The aim is to find, among 14 sheets that contain antimony, a crystal with an ionisation energy of 7.2 eV within 0.1 eV. Candidates are calculated one after another with HSE06 in VASP 6.6.1. Before these calculations, all structures were relaxed with PBE. The band gap of each candidate is known from earlier calculations and is listed below.

| candidate | band gap (eV) |
|---|---|
| Ge2Sb2S5 | 0.994 |
| Bi4Sb2Te3Se6 | 1.322 |
| BiSbI2Br4 | 3.106 |
| GeBiSbS4 | 1.535 |
| SbN | 2.640 |
| Bi3Sb3Se5S4 | 1.154 |
| BiSbBr6 | 3.264 |
| InSbSe3 | 0.617 |
| SbAsN2 | 2.742 |
| BiSb5Te3Se6 | 1.228 |
| SbI3 | 2.816 |
| GeBiSbSe4 | 1.222 |
| Sb2SeS2 | 2.565 |
| Bi3SbTe3Se3 | 0.907 |

Within sheets that contain antimony, those with a larger band gap have mostly shown a higher ionisation energy in earlier results, and this guides the search.

We start with Bi4Sb2Te3Se6, which gives 6.1 eV.

To bring the value up, the search moves to a larger band gap. With 3.106 eV, BiSbI2Br4 is chosen, and it gives 7.2 eV.

The result is close enough to 7.2 eV, so this crystal is the one the search was looking for.